The question here concerns Al2Ga6TeSe7 (P3m1): for what biaxial strain in the (10-10) plane is its volume per atom equal to 25.068 Å³, within 0.040 Å³? I address it with SevenNet-l3i5+D3(BJ), as implemented in SevenNet. The available data are limited to the settings -1, -0.5, 0, +0.5 and +1 %.

The first run, at +1 %, gives 25.702 Å³. The value so far is too high. Since stretching a crystal usually gives it more volume, I move to +0.5 %, which gives 25.516 Å³. The straight line through the previous two results meets the target near -0.70 %. I chose -0.5 % as the closest setting and obtained 25.150 Å³. The last step went in the right direction but not far enough, so I moved further, to -1 %. This gives 24.971 Å³. No setting meets the tolerance. The target of 25.068 Å³ lies between the results for -1 % and -0.5 %, two neighbouring settings, but neither comes close enough. The nearer of the two is -0.5 %, with 25.150 Å³, and a straight line between the two results reaches the target at about -0.73 %.